# Tuning the in-plane stress of TiSi (Cmmm) through the biaxial strain in the (010) plane

For TiSi (Cmmm), I determine with PBEsol calculations in Quantum ESPRESSO the biaxial strain in the (010) plane at which the in-plane stress comes to -3.661 GPa within 0.300 GPa. The settings available to me were -1.6, -0.8, +0.8 and +1.6 %, and I have no results in between.

At +0.8 %, the first calculation yields 1.747 GPa. At this point my result was too high. It is known that more stretching needs more tensile stress, so the next setting I chose was -1.6 %, and it yielded -3.566 GPa. This is close enough to -3.661 GPa to meet the tolerance, and I stopped there.